## Finding the biaxial strain in the (100) plane that gives Li2TaNbO6 (Amm2) a chosen band gap

The question is at which biaxial strain in the (100) plane the band gap of Li2TaNbO6 (Amm2) reaches 5.434 eV, within 0.007 eV. Calculations with HSE06@PBE in GPAW 26.7.0 answer it. These calculations start from structures relaxed with PBE. The available runs are limited to 0, +1.5, +3 and +4.5 %.

The search starts at +4.5 %. This gives 5.480 eV. Too high a result at the end of the range leaves only one direction open. The first run gave such a result. The next run therefore uses +1.5 %. It yields 5.393 eV.

By a linear estimate from the last two runs, the target lies at about +2.9 %. The next run is at +3 %, the closest setting. It gives 5.436 eV. The result is close enough to the target. The search took three runs.